Screening films with (11-20) faces for a wanted surface energy

Here the search is over 9 films with (11-20) faces for a surface energy of 0.63 J/m², allowing 0.07 J/m². The calculations are done one at a time with PET-OMat-S in UPET. For each candidate we already have the mean nearest-neighbour distance from earlier calculations:

```json
[
  {"candidate": "ZnSiP2(11-20)", "crystal structure": "R3m", "film": "7.5 Å", "mean nearest-neighbour distance (Å)": 2.24},
  {"candidate": "HfZnO3(11-20)", "crystal structure": "R3c", "film": "10.6 Å", "mean nearest-neighbour distance (Å)": 1.98},
  {"candidate": "ZnCdSe2(11-20)", "crystal structure": "R3m", "film": "8.3 Å", "mean nearest-neighbour distance (Å)": 2.49},
  {"candidate": "Zr2CS(11-20)", "crystal structure": "P6_3/mmc", "film": "8.6 Å", "mean nearest-neighbour distance (Å)": 2.33},
  {"candidate": "CdNiSe2(11-20)", "crystal structure": "R3m", "film": "8.2 Å", "mean nearest-neighbour distance (Å)": 2.38},
  {"candidate": "CuAuSn2(11-20)", "crystal structure": "P-3m1", "film": "4.3 Å", "mean nearest-neighbour distance (Å)": 2.63},
  {"candidate": "TiAl2W3C2(11-20)", "crystal structure": "P3m1", "film": "7.5 Å", "mean nearest-neighbour distance (Å)": 2.22},
  {"candidate": "AlGaO3(11-20)", "crystal structure": "R3c", "film": "4.9 Å", "mean nearest-neighbour distance (Å)": 1.85},
  {"candidate": "SiGe2Pb(11-20)", "crystal structure": "R3m", "film": "6.3 Å", "mean nearest-neighbour distance (Å)": 2.49}
]
```

Earlier results show that, for films with (11-20) faces, those with a larger mean nearest-neighbour distance mostly have a lower surface energy. The choice of candidates follows this.

First up is AlGaO3(11-20), and its surface energy is 1.47 J/m². This is too high. Going to a larger mean nearest-neighbour distance leads to TiAl2W3C2(11-20), at 2.22 Å, which gives 2.49 J/m². Against the trend, TiAl2W3C2(11-20) ends up further from the target. That means the mean nearest-neighbour distance does not account for everything. Since the result is too high, I moved to a crystal with a larger mean nearest-neighbour distance, namely CuAuSn2(11-20) (2.63 Å), which gives 0.64 J/m². With this result the crystal counts as a match for 0.63 J/m², and no further candidates need to be checked.